The question here is which of 11 crystals that contain gallium has a minimum direct gap of 1.8 eV, within 0.2 eV. We calculate the minimum direct gap one candidate at a time, with PBE0 in VASP. Structure relaxation was done in an earlier step, using PBE+D3(BJ).

We already have the mean atomic mass of all candidates. Here it is:

| candidate | structure | mean atomic mass (u) |
|---|---|---|
| Ga3InTeSe3 | P3m1 | 86.06 |
| LiGaBr4 | Cmmm | 66.05 |
| Ga3InS4 | P3m1 | 56.53 |
| GaH4NF4 | I4/mcm | 16.38 |
| GaTlTeSe | P3m1 | 120.17 |
| Ga2S3 | P-3m1 | 47.13 |
| NaGaBr4 | Cmcm | 68.72 |
| GaInTeSe | P3m1 | 97.78 |
| Ga3InSe4 | P3m1 | 79.98 |
| GaInS2 | P-6m2 | 62.17 |
| GaIn3Se4 | P3m1 | 91.26 |

Previous results for crystals that contain gallium show minimum direct gap mostly decreasing as mean atomic mass increases, so the candidates are chosen with that in mind.

1. To begin, we calculate Ga3InSe4 and obtain 2.1 eV.
2. Above target. Going to a higher mean atomic mass, we calculate Ga3InTeSe3 (86.06 u) and get 1.8 eV.

This is the crystal we were looking for, and the search ends here.